C-axis product of resistivity and mean free path of CsO2 (I4/mmm) as a function of pressure

Here the c-axis product of resistivity and mean free path of CsO2 (I4/mmm) should come out at 8.06 ×10⁻¹⁶ Ω m², within 0.04 ×10⁻¹⁶ Ω m². The unknown is the pressure. We search for it with PBE runs in VASP 6.6.1. We can only run the calculations at 0, 0.5, 1, 1.5 and 2 GPa.

At 1 GPa, the starting point, the value is 8.32 ×10⁻¹⁶ Ω m².
The value is above the target. To find out which way to move, we add a run at 0.5 GPa. This gives 8.51 ×10⁻¹⁶ Ω m².
On a straight line through the last two results, the target lies at about 1.68 GPa. At 1.5 GPa, the nearest available setting, we get 8.06 ×10⁻¹⁶ Ω m².
This meets the target of 8.06 ×10⁻¹⁶ Ω m². We stop here.